The question was which of these 10 films with (110) faces reaches an electron affinity of 0.861 eV, give or take 0.100 eV. I worked through them one by one with PBEsol in Quantum ESPRESSO.

Earlier calculations give the band gap for each candidate, as follows:

```json
[
  {"candidate": "SiC(110)", "crystal structure": "zinc blende", "film": "10.8 Å, H-capped", "band gap (eV)": 1.7},
  {"candidate": "KH(110)", "crystal structure": "rock salt", "film": "4.0 Å", "band gap (eV)": 2.6},
  {"candidate": "GaAs(110)", "crystal structure": "zinc blende", "film": "10.0 Å", "band gap (eV)": 0.7},
  {"candidate": "TiSnS4(110)", "crystal structure": "Imma", "film": "7.5 Å", "band gap (eV)": 0.6},
  {"candidate": "NaLaS2(110)", "crystal structure": "I4_1/amd", "film": "8.1 Å", "band gap (eV)": 2.4},
  {"candidate": "HgSe(110)", "crystal structure": "zinc blende", "film": "8.8 Å", "band gap (eV)": 0.5},
  {"candidate": "CdCN2(110)", "crystal structure": "I-42d", "film": "3.4 Å", "band gap (eV)": 2.5},
  {"candidate": "GaAgO2(110)", "crystal structure": "I-42d", "film": "5.4 Å", "band gap (eV)": 1.0},
  {"candidate": "ScP(110)", "crystal structure": "rock salt", "film": "3.7 Å", "band gap (eV)": 0.7},
  {"candidate": "NbCoO4(110)", "crystal structure": "C2/m", "film": "10.8 Å", "band gap (eV)": 0.2}
]
```

I chose with one rule in mind: for films with (110) faces, earlier results show the band gap and the electron affinity mostly move in opposite directions, so a larger band gap points to a smaller electron affinity. First up was HgSe(110), at 4.749 eV. That was too high. I tried KH(110) next, with a band gap of 2.6 eV, which is larger, and found 0.930 eV. That makes this the crystal I was after, matching 0.861 eV closely enough.